**Matching a target heat capacity at 300 K within a set of crystals that contain sulfur**

Which of 10 crystals that contain sulfur has a heat capacity at 300 K of 23.2 J/(K·mol of atoms), within 0.1 J/(K·mol of atoms)? Candidates were calculated one after another with PBEsol in VASP. Earlier calculations provide the volume per atom for every candidate, as given below.

| candidate | structure | volume per atom (Å³) |
|---|---|---|
| Ga2HgS4 | I-4 | 22.20 |
| HfSiS | P4/nmm | 16.16 |
| Zn2SeS | P3m1 | 20.81 |
| La4Te3S | Pm-3m | 30.80 |
| NaYS2 | R-3m | 22.06 |
| BeS | zinc blende | 14.17 |
| Cd4Se3S | P-4m2 | 27.34 |
| La3PbS4 | Pm-3m | 24.82 |
| HfSO | P2_13 | 14.87 |
| K2Li2TeS | Imma | 25.38 |

Among crystals that contain sulfur, a larger volume per atom has mostly gone with a higher heat capacity at 300 K in earlier results. The search was guided by this relation.

For HfSO, the first candidate, the calculated heat capacity at 300 K is 20.7 J/(K·mol of atoms).

With the value below the target, we turned to Zn2SeS, whose volume per atom is larger at 20.81 Å³, giving 23.2 J/(K·mol of atoms).

This crystal is therefore the one sought, and the search ended after two runs.